Our goal is an effective electron mass of 0.07 mₑ, within 0.01 mₑ, and the candidates are 12 crystals that contain sulfur. Each is calculated separately with HSE06 using VASP. Each candidate's band gap is available from earlier calculations, and the table that follows sets these values side by side.

| candidate | structure | band gap (eV) |
|---|---|---|
| Na4TiZn2SnSe6S2 | Cm | 1.63 |
| GaAgHg2Se3S | Cm | 0.73 |
| InAuS2 | R-3m | 1.87 |
| Ag2HgSiTe3S | Cm | 1.12 |
| Be2GaCuS4 | I-42m | 3.42 |
| ScAuS2 | R-3m | 2.22 |
| LiGaS2 | I-42d | 4.23 |
| GaCuS2 | I-42d | 2.20 |
| Cu2HgSnSeS3 | Cm | 0.76 |
| GaCd2AuS4 | I-42m | 1.45 |
| GaAgHg2Se2S2 | Fmm2 | 0.91 |
| MgPb2SeS2 | P-3m1 | 0.83 |

Among crystals that contain sulfur, a larger band gap has mostly gone together with a larger effective electron mass in earlier results, and the search uses this to decide which candidate to try.

1. We start with ScAuS2, for which the calculation gives 0.56 mₑ.
2. That result is too high, so a crystal with a smaller band gap comes next: GaAgHg2Se3S, whose band gap is 0.73 eV. It gives 0.07 mₑ.

This crystal is therefore the one the search was looking for.